For MgZnO2 (P-4m2), the goal is a density of 4.63 g/cm³, with a tolerance of 0.02 g/cm³. The setting to vary is the pressure, and each run is a PBEsol calculation in Quantum ESPRESSO 7.5. The available runs cover 0, 4, 8 and 12 GPa and nothing in between.

The first run, at 0 GPa, gives 4.27 g/cm³. It is known that pressure raises the density. With the current value too low, the search moves to 4 GPa and obtains 4.40 g/cm³. Drawing a straight line through the last two points puts the target near 11.1 GPa. The closest setting we can use is 12 GPa, and it yields 4.62 g/cm³. This lies close enough to the target to end the search.